Finding the pressure at which Al2B2AsN3 (Pmm2) reaches a chosen band gap

In this exercise we ask at which pressure the band gap of Al2B2AsN3 (Pmm2) reaches 0.862 eV, within 0.040 eV. We answer the question with rVV10 calculations in the unnamed code. Only 0, 2, 4, 6 and 8 GPa are available as settings for the runs, and any answer must be chosen from among them.

As a starting point we take 0 GPa, and the result is 1.100 eV. Since the first run already sat at an end of the range and came out too high, the search can only move the other way. 4 GPa gives 0.660 eV. The linear estimate based on the last two runs is about 2.2 GPa. Since 2 GPa is the nearest setting we have, we run there and find 0.875 eV. This result is within the tolerance, which completes the search.